**Screening crystals of four elements by effective electron mass**

Which of 14 crystals of four elements has an effective electron mass of 0.85 mₑ, within 0.03 mₑ? The effective electron mass is calculated one candidate at a time with r2SCAN in VASP. The following table gives the band gap of every candidate. The values come from earlier calculations.

| candidate | band gap (eV) |
|---|---|
| Al5As2P2N (R3m) | 0.4 |
| Cd5PbSe3S3 (P3m1) | 1.3 |
| BaHf2PbO6 (I4mm) | 4.0 |
| La2MgSiO6 (R-3) | 4.5 |
| Li2AgSbBr6 (Fm-3m) | 1.0 |
| La2YAlO6 (P4/mmm) | 2.3 |
| Zn7Hg2Te6S3 (Cm) | 0.4 |
| Mg3CdSeS3 (R3m) | 2.9 |
| Cs2SnBr2Cl4 (I4/mmm) | 2.5 |
| Cs2SnBr4Cl2 (I4/mmm) | 2.0 |
| Rb4ZnHgCl8 (Pm) | 3.5 |
| Al2CuAgTe4 (P1) | 0.4 |
| ZrSiPb2O6 (Amm2) | 2.8 |
| Al3GaSb2As2 (Cmm2) | 0.8 |

Earlier data on crystals of four elements show a trend. A larger band gap mostly comes with a larger effective electron mass.

We start with Al3GaSb2As2, which gives 0.14 mₑ.

The value is below the target, so we pick a larger band gap. La2MgSiO6 has 4.5 eV and gives 0.86 mₑ.

The result for La2MgSiO6, 0.86 mₑ, lies within tolerance of the target. The search ends here.